Using UPET 0.3.1 with PET-OMat-S, we search for the biaxial strain in the (001) plane that gives TiNbCu4 (Amm2) a density of 7.97 g/cm³, accepting any result within 0.01 g/cm³ of this value. Runs are available at -1, -0.5, 0, +0.5 and +1 % and at no other setting.

At 0 %, the starting point of the search, the result is 7.93 g/cm³. As the current result is too low and stretching a crystal usually lowers its density, the search continues on the side this indicates, with −0.5 %. That run gives 7.97 g/cm³. The target of 7.97 g/cm³ is thus met within the tolerance, which concludes the search.